Among 9 crystals of space group C2/m that contain sulfur, the workflow searches for one with a mean nearest-neighbour distance of 2.74 Å within 0.02 Å. The mean nearest-neighbour distance is obtained from MACE-MPA-0 calculations in MACE 0.3.16, one candidate at a time. Each candidate's mean atomic mass is already known. The table below lists these values.

```
candidate   mean atomic mass (u)
VWSn2S8                       61
KHgS                          91
Pb4Te3S                      155
LiPS3                         27
Sr4ScNbS8                     53
TiMo2SnS8                     51
NaLi2Bi3S6                    71
Sr2TaAlS6                     58
Pb6SeS5                      124
```

Previous results for crystals of space group C2/m that contain sulfur point to a common trend, in which candidates with a higher mean atomic mass mostly have a larger mean nearest-neighbour distance. This trend is used to pick the next candidate.

1. The first candidate is Sr2TaAlS6, with a calculated mean nearest-neighbour distance of 2.53 Å.
2. The last result falls short of the target, so KHgS is calculated next, with a higher mean atomic mass of 91 u. It gives 2.86 Å.
3. The last two results, joined by a straight line, meet the target at a mean atomic mass of about 79 u. Of the remaining crystals, NaLi2Bi3S6 (71 u) is closest. It gives 2.75 Å.

That meets the target of 2.74 Å within the tolerance, and the search stops after three runs.